The Debye temperature of crystals of space group I-4m2 that contain sulfur and the search for a match

This search runs through 10 crystals of space group I-4m2 that contain sulfur, one calculation at a time, until one has a Debye temperature of 146.9 K, within 8.0 K. All calculations use PBEsol in VASP 6.6.1.

Here is the mean nearest-neighbour distance for each candidate, as found in earlier calculations.

| candidate | mean nearest-neighbour distance (Å) |
|---|---|
| Mg3Hg2S5 | 2.48 |
| Hg3TeS2 | 2.61 |
| Mg2Zn3SeS4 | 2.38 |
| Ga2CuAsS2 | 2.32 |
| BeCd2Te2S | 2.51 |
| Zn3Se2S | 2.39 |
| ZnHg2S3 | 2.44 |
| MgCd2Te2S | 2.67 |
| Hg3Te2S | 2.70 |
| Ga2CuPS2 | 2.30 |

The choice of candidates is guided by what earlier results show for crystals of space group I-4m2 that contain sulfur: a larger mean nearest-neighbour distance usually comes with a lower Debye temperature.

First in line is ZnHg2S3, with a result of 203.8 K. The last result lies above the target, which calls for a larger mean nearest-neighbour distance. The candidate BeCd2Te2S, at 2.51 Å, yields 220.4 K. Contrary to what the mean nearest-neighbour distance suggested, BeCd2Te2S takes the result further from the target. The rule of thumb has its limits, and we carry on. To bring the value down toward the target, we take MgCd2Te2S, with a larger mean nearest-neighbour distance of 2.67 Å. Its result is 178.9 K. This is too high, so the next candidate should have a larger mean nearest-neighbour distance: Hg3Te2S, with 2.70 Å. It gives 139.2 K. This result is within the tolerance, and so this crystal is the answer to the search.